The target is a volume per atom of 19.69 Å³ for ZnS (P6_3mc), to within 0.01 Å³. Runs with Stillinger-Weber in LAMMPS 22 Jul 2025 at different values of the strain along [0001] under uniaxial stress are used to locate it. The calculations are restricted to the following settings: -4.5, -3, -1.5 and 0 %.

We begin at 0 %, which yields 19.75 Å³. Because stretching a crystal usually gives it more volume, a result that is too high tells us which side of the range to try next. We therefore choose -3 % and obtain 19.66 Å³. Based on a linear estimate through the last two runs, the target should lie at about -2.0 %. At -1.5 %, the nearest available setting, the result is 19.69 Å³. The search is therefore complete after three runs.